# Screening crystals that contain arsenic for a target Debye temperature

Among 10 crystals that contain arsenic, one with a Debye temperature of 241.71 K, within 10.00 K, is sought. Candidates are calculated one at a time with WC in SIESTA.

The volume per atom of each candidate is known from earlier calculations:

\begin{tabular}{lrr}
\hline
candidate & structure & volume per atom (Å³) \\
\hline
ZnGeAs2 & I-42d & 22.793 \\
LiBeAs & P4/nmm & 14.239 \\
NbAs & I4\_1md & 17.463 \\
MgHgPb2As4 & I-4 & 30.072 \\
ZrAs & P6\_3/mmc & 20.082 \\
Cs2AgAsBr6 & Fm-3m & 31.964 \\
ZrAs & rock salt & 19.911 \\
ZnSiAs2 & I-42d & 21.587 \\
Ga4As3P & P-43m & 22.554 \\
CuAsS2 & P3m1 & 18.106 \\
\hline
\end{tabular}

Earlier results for crystals that contain arsenic show that a larger volume per atom mostly goes with a lower Debye temperature. This guides the choice among the candidates.

The search starts with ZnSiAs2, whose Debye temperature comes out as 365.59 K.

Too high. Next is MgHgPb2As4, whose volume per atom is larger at 30.072 Å³, giving 169.79 K.

Too low. Next is ZnGeAs2, whose volume per atom is smaller at 22.793 Å³, giving 318.74 K.

Volume per atom of the wanted crystal, as inferred from the results and the search rule: between 22.793 Å³ and 30.072 Å³. No untried candidate lies in this range, so the search stops here. The closest value, 169.79 K, belongs to MgHgPb2As4.